The task was to find the pressure at which the lattice parameter c of CuAgPdSn (R3m) reached 21.73 Å, within 0.03 Å. This was determined with r2SCAN calculations in the unnamed code. Runs were possible only at 0, 3, 6, 9 and 12 GPa.

A first calculation at 0 GPa returned 22.22 Å. Because pressure usually shortens the lattice parameters, and because the value so far was too high, the search continued with 6 GPa. This run gave 21.87 Å.

A straight line through the last two runs reached the target at about 8.4 GPa. The nearest available setting was 9 GPa, which gave 21.73 Å. The result met the target of 21.73 Å within the tolerance, so no further runs were made.